Finding the pressure at which TlCu2Te2 (I4/mmm) reaches a target mean nearest-neighbour distance

For TlCu2Te2 (I4/mmm), the pressure is varied until the mean nearest-neighbour distance comes to 2.796 Å, within 0.003 Å. The calculations use MACE-MPA-0 in MACE. No settings other than 0, 1, 2 and 3 GPa can be run.

Run 1, at 0 GPa: 2.834 Å.

Value too high. The correction follows from the fact that pressure usually brings the atoms closer together, so 2 GPa is run next and gives 2.797 Å. This matches the target within tolerance. Two runs in total.